## Finding the pressure at which ThB12 (Fm-3m) reaches a set maximum zone-centre phonon frequency without LO shift

The task is to find the pressure at which ThB12 (Fm-3m) has a maximum zone-centre phonon frequency without LO shift of 988.6 cm⁻¹, to within 2.0 cm⁻¹. I use r2SCAN in VASP for the runs. The available settings are 0, 2.5, 5 and 10 GPa. I cannot run the calculation at any other value.

The run at 0 GPa comes first and gives 962.9 cm⁻¹. Run one was made at the extreme setting and fell short of the target. With the remaining settings all on one side, 2.5 GPa came next. Its result was 975.9 cm⁻¹. The straight line through the last two results crosses the target at about 4.9 GPa. At the nearest setting, 5 GPa, I get 988.6 cm⁻¹. With that, the target is met and no further runs are needed.